Which of 12 sheets that contain aluminium reaches an electron affinity of 4.17 eV, within 0.09 eV? To answer this, the electron affinity is computed with LDA in GPAW 26.7.0 for one candidate at a time.

Earlier calculations already provide the band gap for every candidate, and these values are collected in the following table.

| candidate | form | band gap (eV) |
|---|---|---|
| AlBN2 | single layer | 3.322 |
| LiAlI4 | single layer | 1.460 |
| AlB3N4 | single layer | 4.166 |
| AlSb | single layer | 0.896 |
| AlAs | single layer | 1.437 |
| AlN | single layer | 3.004 |
| AlSe | 2 layers | 1.555 |
| Al3BN4 | single layer | 3.044 |
| AlTe | single layer | 1.468 |
| AlP | single layer | 2.263 |
| Al2SeS | 4 layers | 1.377 |
| Al4Te2SeS | single layer | 1.596 |

Since, among sheets that contain aluminium, the electron affinity has mostly been smaller where the band gap is larger, the workflow takes this into account when choosing the next candidate.

Starting the search, AlB3N4 is calculated first and gives 1.70 eV. The result falls short of the target, so the search moves to AlSe, whose band gap of 1.555 eV is smaller. It gives 4.21 eV. This crystal satisfies the target within the tolerance, which ends the search after two runs.